### Selecting one of the crystals that contain sulfur by its Young's modulus

Which of 16 crystals that contain sulfur has a Young's modulus of 18.57 GPa, within 4.00 GPa? The Young's modulus is calculated for one candidate at a time, with MACE-MPA-0 in MACE.

Earlier calculations provide the volume per atom of all candidates. They are collected in the table below.

```
candidate      structure  volume per atom (Å³)
YCuSO               Pmm2                  17.2
Li2TaNbS6             R3                  19.6
Mg2ZnCdSeS3         Amm2                  24.1
Zn4Cd2Te3S3           Cm                  26.7
Cs2Y2Hg2Se3S3         Cm                  31.6
Cs8TeSeS2           C2/m                  50.6
VTl3Se3S             R3m                  29.1
TaNb3S8             Cmmm                  20.4
Zn5CdTeS5           P3m1                  22.3
MnZnSeS               Cm                  22.9
Zn6TeSe4S           P3m1                  24.1
Li5TaS5             C2/m                  18.5
FeSeS             Pmn2_1                  14.8
ZrWS4                I-4                  26.6
GdSeS             P4/nmm                  21.8
Zr2V2SeS7             Cm                  21.3
```

Earlier results for crystals that contain sulfur show that those with a larger volume per atom mostly have a lower Young's modulus. This trend guided the choice of candidates. The search starts with FeSeS. The result is 230.08 GPa. This exceeds the target. Cs2Y2Hg2Se3S3 is chosen next, since its volume per atom of 31.6 Å³ is larger. The result is 31.45 GPa. The result is too high. The next crystal, Cs8TeSeS2, has a larger volume per atom of 50.6 Å³. It yields 18.26 GPa. This crystal is the one sought. The search needed three runs in total.